## Screening crystals of two elements for a target bulk modulus

BLYP calculations in SIESTA, one candidate at a time, are used to find which of 11 crystals of two elements reaches a bulk modulus of 144 GPa within 5 GPa.

Each candidate's volume per atom, taken from earlier calculations, is listed in the table.

| candidate | structure | volume per atom (Å³) |
|---|---|---|
| YAu | CsCl type | 23.73 |
| NiSi | NiAs type | 13.50 |
| InF3 | ReO3 type | 18.83 |
| WO3 | P6/mmm | 15.66 |
| YIr | CsCl type | 21.00 |
| MgF2 | fluorite | 10.70 |
| Si3N4 | I-43d | 10.09 |
| ScF3 | ReO3 type | 16.99 |
| AlN | wurtzite | 10.95 |
| SrF2 | fluorite | 17.28 |
| LiMg | CsCl type | 20.46 |

The choice is guided by earlier results for crystals of two elements: those with a larger volume per atom mostly have a lower bulk modulus.

1. The calculation begins with YIr and yields 128 GPa.
2. The result falls short of the target. Next is LiMg, with a smaller volume per atom of 20.46 Å³, which yields 26 GPa.
3. Contrary to the rule of thumb, LiMg moved the result away from the target. The volume per atom alone does not decide, and the search goes on. Since the value lies below the target, we turn to AlN, whose volume per atom is smaller at 10.95 Å³. It gives 181 GPa.
4. From a straight line through the last two points, the target lies at a volume per atom near 13.22 Å³. We calculate NiSi (13.50 Å³) and obtain 146 GPa.

With this result, the crystal matching 144 GPa is found.